**Comparing crystals of three elements against a target density**

Among 9 crystals of three elements, we look for one with a density of 5.2 g/cm³, within 0.1 g/cm³, calculating each candidate separately with PBEsol in VASP 6.6.1.

The known values of the mean atomic mass for all candidates are as follows.

```
candidate         structure  mean atomic mass (u)
TaVO4               P-42_1m                 49.31
ScPO4              I4_1/amd                 23.32
Cd3Te2Se             I4/mmm                111.90
Ti3C2N                 Immm                 30.27
In3As2N                Imm2                 84.72
SrNbO3                 Imma                 45.70
YCrO3      cubic perovskite                 37.78
Y3AsSe3                 R3m                 82.65
ZrNi4Ag               F-43m                 72.31
```

The choice here is guided by earlier results for crystals of three elements: a higher mean atomic mass mostly comes with a higher density.

First in line is ScPO4, with a calculated value of 3.7 g/cm³. Since the value is too low, we turn to TaVO4, with a higher mean atomic mass of 49.31 u. The result is 7.5 g/cm³. A linear estimate from the last two results places the target near a mean atomic mass of 33.58 u. The closest remaining candidate is Ti3C2N (30.27 u), which yields 5.2 g/cm³. With this result, the search has found its crystal after three runs.